Among 9 crystals that contain tin, one is sought whose band gap equals 4.3 eV within 0.1 eV. Each candidate is calculated in turn with r2SCAN in VASP 6.6.1.

Each candidate's mean atomic mass is known beforehand and appears in the following table.

```
candidate   structure  mean atomic mass (u)
ZrSn3S8          R-3m                    59
ZrSiGeSnO8       Pmmm                    37
Mg4ZrSnO8        P2/m                    31
La10Sn6ICl      P-31m                   126
Ba2RuSnO6      P4/mmm                    59
ZrSn2Pb3O9       Cmmm                    73
Si5Sn7             Cm                    81
Si6GeSn            Cm                    45
CuAgPdSn           Pm                    99
```

Earlier results for crystals that contain tin show that those with a higher mean atomic mass mostly have a smaller band gap. This guides the choice of candidates.

The first candidate is Ba2RuSnO6, whose band gap comes out as 0.0 eV.

The result lies below the target, so the search turns to Mg4ZrSnO8, whose mean atomic mass of 31 u is lower. Its calculated value is 4.3 eV.

This is close enough to the target of 4.3 eV, and the search among the crystals ends here.